# Matching a target volume per atom across crystals that contain fluorine

We search 13 crystals that contain fluorine for one with a volume per atom of 11.7 Å³, within 0.4 Å³, and calculate each candidate in turn with PBE+D3(BJ) in VASP 6.6.1.

The known mean atomic mass of every candidate appears in the following table.

| candidate | mean atomic mass (u) |
|---|---|
| LiScH2F2 (R3m) | 15.32 |
| ZnF2 (rutile) | 34.46 |
| NaMgF3 (cubic perovskite) | 20.86 |
| SiGeN2F2 (Cmmm) | 27.79 |
| MoSbF (P-6m2) | 78.90 |
| CsBrF6 (R-3) | 40.85 |
| HfF4 (P2/c) | 50.90 |
| CaClF (P3m1) | 31.51 |
| ZrPtP2F2 (Pm) | 64.37 |
| TaGaF5 (Immm) | 49.38 |
| CsNaF2 (R-3m) | 48.47 |
| GaAuF4 (Cmmm) | 57.11 |
| YAgI2F2 (R3m) | 81.43 |

For crystals that contain fluorine, earlier results link a higher mean atomic mass to a larger volume per atom in most cases, and we pick candidates accordingly.

1. The first candidate is CsBrF6, and its volume per atom comes out as 18.6 Å³.
2. Since the value is too high, we try LiScH2F2, which has a lower mean atomic mass (15.32 u). It gives 10.4 Å³.
3. From the last two points, a straight line gave about 19.37 u for the mean atomic mass at the target. NaMgF3, with 20.86 u, was nearest among those left and gave 12.0 Å³.

So this crystal is the one we look for, found after three runs.